### Finding a crystal with a chosen longitudinal speed of sound among crystals that contain aluminium

There are 16 crystals that contain aluminium to choose from. We want one whose longitudinal speed of sound is 3.5 km/s, within 0.2 km/s, and we calculate one candidate at a time with MACE-MPA-0 in MACE. Each candidate comes with a known mean atomic mass, as listed here.

| candidate | structure | mean atomic mass (u) |
|---|---|---|
| MgAl4CdO8 | F-43m | 27 |
| Al4As3P | I-42m | 45 |
| Al3GaIn4P8 | P3m1 | 54 |
| AlAgTe2 | R3m | 98 |
| Al2Co | CdI2 type | 38 |
| AlIn3Sb3N | R3m | 94 |
| Al3CoAg | P3m1 | 50 |
| AlInSbP | Pmm2 | 74 |
| AlPd | CsCl type | 67 |
| Al3NiRhIr | P3m1 | 72 |
| ScAl3Cu2O8 | R-3m | 27 |
| Al3Ru4Mo | I4/mmm | 73 |
| AlInSe2 | P4/mmm | 75 |
| ScAlBi2O6 | C2/m | 59 |
| Zr3Al3NiCu2 | P-62m | 60 |
| TiAl3O6 | R3 | 22 |

In earlier results for crystals that contain aluminium, crystals with a higher mean atomic mass mostly show a lower longitudinal speed of sound. The choice of candidate follows this trend. We start the search with Al3CoAg and obtain 6.2 km/s. We are above the target, so the next crystal should have a higher mean atomic mass. AlIn3Sb3N fits, with 94 u, and gives 3.6 km/s. The result lies within the tolerance, so we have found the crystal we wanted after two runs.